# Worked example: the pressure at which NaAuTe4 (P2/c) reaches a given minimum direct gap

Here the pressure is varied until the minimum direct gap of NaAuTe4 (P2/c) lies within 0.02 eV of 0.55 eV. Every run uses r2SCAN and the program GPAW. Runs are available at 0, 2, 4 and 8 GPa only, so the answer must be sought among these settings.

A first calculation at 0 GPa yields 1.02 eV. The opening run, at an extreme setting, gave too high a value. That leaves settings on a single side. Next is 4 GPa, with a result of 0.69 eV. The direction was correct but the distance too small, so 8 GPa comes next, giving 0.56 eV. We are within the tolerance, so the search is complete.